# Dependence of the volume per atom of MgCo6Si4Ge2 (P3m1) on biaxial strain in the (0001) plane

The biaxial strain in the (0001) plane at which MgCo6Si4Ge2 (P3m1) has a volume per atom of 12.198 Å³ (tolerance 0.040 Å³) is determined from a series of r2SCAN calculations with the unnamed plane-wave code. Calculations are available only at -2, -1, 0, +1 and +2 %.

Starting at 0 %, the value obtained is 11.985 Å³. The result is too low. The next setting, +2 %, was taken on the side indicated by the fact that stretching a crystal usually gives it more volume. It gave 12.390 Å³. The straight line through the previous two results meets the target at roughly +1.1 %, so the next run is at +1 %, the closest setting available. It gives 12.183 Å³. This satisfies the tolerance for the target value 12.198 Å³, and the search ends after three runs.

The table below gives every run in chronological order.

```
strain (%)	volume per atom (Å³)
0	11.985
2	12.390
1	12.183
```